Calculations with r2SCAN in GPAW 26.7.0 are carried out at several settings of pressure in order to determine where the mean nearest-neighbour distance of Si5Sn2C (Cmm2) reaches 2.200 Å, within 0.002 Å. Calculations are available only at the following settings: 0, 1, 2, 3 and 4 GPa.

At 0 GPa, the starting point, the calculation returns 2.217 Å.

With the value too high, the relation that pressure usually brings the atoms closer together determines the side on which to continue. The run at 1 GPa returns 2.208 Å.

A linear estimate based on the last two results places the target near 1.9 GPa. The run is made at the closest available setting, 2 GPa, and yields 2.200 Å.

The deviation from 2.200 Å is within the tolerance. The search is therefore complete after three runs.